The question is which of 14 crystals that contain nitrogen has a band gap of 2.896 eV, within 0.200 eV. The band gap was calculated for one candidate at a time, with r2SCAN0 in VASP 6.6.1. The geometries used here come from an earlier relaxation with PBEsol.

The mean atomic mass of each candidate is already known and is listed below.

| candidate | mean atomic mass (u) |
|---|---|
| YAlN2 (C2/m) | 36.0 |
| GaAl3N4 (Cm) | 25.8 |
| Na2LiN3O6 (Imm2) | 15.9 |
| Sc5InN6 (C2/m) | 35.3 |
| NaLi2N3O6 (Imm2) | 14.6 |
| Y2ScGaN4 (P4mm) | 43.6 |
| AlIn4BN6 (P3m1) | 48.4 |
| Rb2Ti2Ag2PN3 (Fmm2) | 55.5 |
| Sc3GaN4 (Cmmm) | 32.6 |
| B4AsN3 (P-43m) | 20.0 |
| ScInN2 (R-3m) | 46.9 |
| LaY3N4 (Cmmm) | 57.7 |
| Si3N4 (Fd-3m) | 20.0 |
| TiSi2GeN4O2 (P1) | 26.5 |

Earlier results for crystals that contain nitrogen show that those with a higher mean atomic mass mostly have a smaller band gap, and this is used to guide the choice of candidates.

The first candidate is Na2LiN3O6, with a calculated band gap of 5.137 eV. The value is too high. Moving to a higher mean atomic mass, the next candidate was YAlN2, with 36.0 u, and it gave 2.988 eV. At 2.988 eV, YAlN2 satisfies the target of 2.896 eV, after two runs in total.